**How the strain along [001] under uniaxial stress sets the mean nearest-neighbour distance of AlRu (CsCl type)**

The question is simple: for which strain along [001] under uniaxial stress does the mean nearest-neighbour distance of AlRu (CsCl type) come to 2.5702 Å, within a margin of 0.0007 Å? Calculations with PET-OMAD-S in UPET 0.3.1 supply the answer. Only certain settings are open to the calculations here, namely -4.5, -3, -1.5 and 0 %.

The first run, at -3 %, gives 2.5686 Å. So far the value is too low. Since stretching a crystal usually moves its atoms apart, the next setting to try is 0 %, which gives 2.5757 Å. Because the target falls between the results for -3 % and 0 %, the next setting is -1.5 %, which lies between them. It gives 2.5720 Å. The target of 2.5702 Å falls in the gap between two neighbouring settings, -3 % and -1.5 %, and neither result is within the tolerance. The search therefore stops with -3 % as the closest, at 2.5686 Å. Drawing a straight line between the two results suggests the target would be met at about -2.3 %.